Which of 11 crystals that contain selenium has a minimum direct gap of 0.472 eV, within 0.050 eV? We calculate the minimum direct gap for one candidate at a time, with PBE in SIESTA 5.4.2.

Below is the formation energy of each candidate, as found in earlier calculations.

```
candidate	structure	formation energy (eV/atom)
Mg3HgSeS3	Pm	-1.20
Na3CaBiSe4	P-43m	-0.90
CaLa4HgSe8	I-4	-1.81
Bi2Sb2Te3Se3	Cm	-0.27
Zn6SnTe6Se	Cm	-0.31
MgZnSe2	R-3m	-0.86
Mg3Te2Se	P-6m2	-0.90
ZnPbTeSe	P3m1	-0.35
Na3CaYSe4	P-43m	-1.33
Cd5PbSe6	P3m1	-0.57
ZnCd3Se4	P2_1	-0.60
```

Earlier results for crystals that contain selenium show a pattern. Those with a higher formation energy mostly have a smaller minimum direct gap. We use this to choose the next candidate. We begin with Mg3Te2Se and obtain 1.065 eV. This is too high. So we pick a crystal with a higher formation energy: Cd5PbSe6, with -0.57 eV/atom. It gives 0.926 eV. Too high. We need a higher formation energy, so we take Zn6SnTe6Se (-0.31 eV/atom). It gives 0.675 eV. This lies above the target. So we move to a higher formation energy. Bi2Sb2Te3Se3 has -0.27 eV/atom and gives 0.484 eV. The result is close enough to 0.472 eV, and the search stops here.